I want to find, among 11 crystals of space group Cm, one with a volume per atom of 22.5 Å³ within 0.8 Å³. Each candidate is calculated separately with PBEsol in VASP 6.6.1.

Known in advance is the mean atomic mass of each candidate, as follows.

| candidate | mean atomic mass (u) |
|---|---|
| Ge2TeS | 76.2 |
| BaSr3Hg2Bi4 | 163.7 |
| Hf2TiMoO8 | 52.4 |
| Ni3SiSn3 | 80.0 |
| AlGa2BSb4 | 83.0 |
| CaInTlN2 | 77.5 |
| Al4In2As5P | 61.9 |
| LaY2Sc3O9 | 39.7 |
| Zr2HfMoN4 | 64.1 |
| Mg3ZnCd2Te6 | 94.1 |
| Ge3Sn5 | 101.4 |

In earlier results for crystals of space group Cm, the volume per atom is mostly larger when the mean atomic mass is higher. This tells me which candidate to try.

The first candidate is BaSr3Hg2Bi4. Its volume per atom is 35.7 Å³.

To bring the value down I need a lower mean atomic mass, so I calculate Ge3Sn5 (101.4 u) and find 30.1 Å³.

Too high. I move to a lower mean atomic mass and choose Ge2TeS (76.2 u), which gives 22.8 Å³.

With this I have found the crystal for the target of 22.5 Å³ after three runs.